Using VASP and SG4, a series of runs was performed on In2Pt (antifluorite) to locate the share of Pt replaced by Sn at which its lattice parameter a equals 6.507 Å within 0.007 Å. The setting may take the values 0, 6.25, 12.5 and 25 % and no others.

The first run, at 0 %, gives 6.368 Å. The value from the first run, taken at an end of the range, was too low. Since the search cannot go further in that direction, it proceeds to 12.5 %, where the value is 6.434 Å. According to a straight line through the last two values, the target should be met at roughly 26.3 %. The run at 25 %, the nearest setting available, gives 6.504 Å. This agrees with the target of 6.507 Å within the tolerance, and the search ends after three runs.